We search 14 crystals that contain lithium for a band gap of 1.696 eV. The tolerance is 0.100 eV. Candidates are calculated one at a time with vdW-DF3-opt2 in Quantum ESPRESSO.

The following table lists the volume per atom of the candidates. All values come from earlier calculations.

```
candidate     structure  volume per atom (Å³)
BaCaLi2Bi2        P-3m1                 28.82
Li2GeSe3             Cm                 23.61
BaCaLi2As2        P-3m1                 23.11
LiNbO3             P4mm                 12.58
Li2Ga2TeO3           C2                 17.25
LiIO3              P6_3                 12.86
Li2CdSnS4         I-42m                 22.41
BaCaLi2Sb2        P-3m1                 27.32
Li2Ga2TeS3           C2                 22.04
LiInSeS      I2_12_12_1                 24.31
LiGaSeS      I2_12_12_1                 21.49
Li2Ga2TeSe3          C2                 24.65
Li2HfF6           P-31m                 10.97
LiPd          CsCl type                 12.98
```

Among crystals that contain lithium, a larger volume per atom mostly goes with a smaller band gap. Earlier results show this. It guides which candidate to try next.

We start with BaCaLi2Bi2. The result is 0.183 eV. The result is too low. LiInSeS has a smaller volume per atom, namely 24.31 Å³. It comes out at 1.764 eV. LiInSeS meets the target, with 1.764 eV. The search took two runs.